**Searching among crystals that contain sulfur for a crystal with a prescribed band gap**

The task is to identify, among 13 crystals that contain sulfur, a crystal whose band gap equals 0.618 eV within 0.100 eV. Calculations are performed with HSE03 in VASP for one candidate at a time. All calculations start from crystal structures that had been relaxed beforehand with r2SCAN. Already available for every candidate is the mean atomic mass, listed in the following table.

```
candidate             mean atomic mass (u)
HgSO4 (F-43m)                           49
Zn4TeSe2S (Cm)                          72
Mg2Ge2Te3S3 (Cm)                        67
PtSnS4 (P2/m)                           74
Zn5TeSeS3 (Imm2)                        63
ZnSO4 (F-43m)                           27
PdS (P4_2/m)                            69
Ge2Bi2S5 (Cm)                           80
GaAgTeS (I2_12_12_1)                    84
Sr4SeS3 (Pm-3m)                         66
Pb3Te2S (I4/mmm)                       151
ZnPbTeS (R3m)                          108
InAgTeS (I2_12_12_1)                    96
```

The choice of candidate follows a trend seen in earlier results for crystals that contain sulfur: where the mean atomic mass is higher, the band gap is mostly smaller.

The first candidate is Ge2Bi2S5, for which the band gap comes out as 0.828 eV. To bring the value down toward the target, a crystal with a higher mean atomic mass is chosen next: GaAgTeS, at 84 u, which gives 1.360 eV. For GaAgTeS the result departs from the target instead of approaching it, so the mean atomic mass cannot be all that matters. The search goes on from here. Since the result lies above the target, we turn to a crystal with a higher mean atomic mass, namely InAgTeS at 96 u. It gives 0.954 eV. From the last two results on a straight line, the target lies at about 106 u in mean atomic mass. The run on ZnPbTeS (108 u) gives 1.194 eV. Contrary to the guiding rule, ZnPbTeS moved the result away from the target, indicating that more than the mean atomic mass is involved. We continue with the remaining candidates. Since the result lies above the target, we turn to a crystal with a higher mean atomic mass, namely Pb3Te2S at 151 u. It gives 0.610 eV. That agrees with the target of 0.618 eV closely enough, so this is the crystal in question, and the search stops.